Calculations with PET-OMat-S in UPET are used to determine the biaxial strain in the (11-20) plane at which the strain normal to the plane of SiC (P6_3mc) comes to −0.62 %, within a tolerance of 0.08 %. A run is possible at each of -2.4, -1.2, +1.2 and +2.4 %, and these are the only settings we can use.

At −2.4 %, the initial run gives a value of 0.94 %. The result up to this point is too high. It is known that a crystal that is stretched in a plane usually gets thinner across it, so the setting has to be shifted accordingly, and with +1.2 % the calculation gives −0.36 %. The linear estimate based on the two most recent runs is about +1.9 %. Since +2.4 % is the nearest setting available, we calculate there and find −0.63 %. This lies within the tolerance of the target, so the search ends here.